The target is a density of 4.18 g/cm³ for CaTe (rock salt), within 0.03 g/cm³. The setting to vary is the share of Te replaced by Se. Each run uses LDA in CP2K 2026.2. We can run the calculation at 0, 25, 50, 75 and 100 %, and at no other setting.

A run at 0 % comes first. It returns 4.61 g/cm³.

An extreme setting was tried first. The value there is too high. Only one direction is left open. Setting 50 % is run next. It yields 4.32 g/cm³.

Draw a straight line through the last two points. It meets the target near 74 %. At 75 %, the closest setting, we get 4.17 g/cm³.

This is within the tolerance. The search ends.